Here we have 8 sheets that contain magnesium, and we want the one whose ionisation energy is 7.01 eV, within 0.10 eV. We'll compute ionisation energy candidate by candidate with HSE06 in VASP 6.6.1. Before any of this, the crystal structures were relaxed using PBE+D3(BJ). The table below collects the band gap of the candidates, as found in earlier calculations.

\begin{tabular}{lrr}
\hline
candidate & form & band gap (eV) \\
\hline
MgZnCl4 & 3 layers & 5.917 \\
MgCdBr2Cl2 & single layer & 4.922 \\
MgGeBr6 & single layer & 2.619 \\
MgCdCl4 & single layer & 5.692 \\
Mg2BrCl3 & single layer & 6.916 \\
MgZnH4O4 & 3 layers & 4.038 \\
MgBr2 & 4 layers & 5.764 \\
MgSbSe3 & 2 layers & 1.745 \\
\hline
\end{tabular}

Looking at earlier results for sheets that contain magnesium, we see that a larger band gap usually comes with a higher ionisation energy. That tells us where to look.

We begin with Mg2BrCl3 and get an ionisation energy of 8.77 eV. Too high. Next is MgCdBr2Cl2, whose band gap is smaller at 4.922 eV, and it gives 8.12 eV. The value being too high, the search turns to MgZnH4O4, which has a smaller band gap (4.038 eV). Its calculated value is 5.14 eV. If you put the results so far next to the rule that guided the search, the window for band gap is 4.038 eV to 4.922 eV. That's where the crystal we're after should be. The trouble is that none of the remaining candidates lands there. Our nearest result is for MgCdBr2Cl2: 8.12 eV.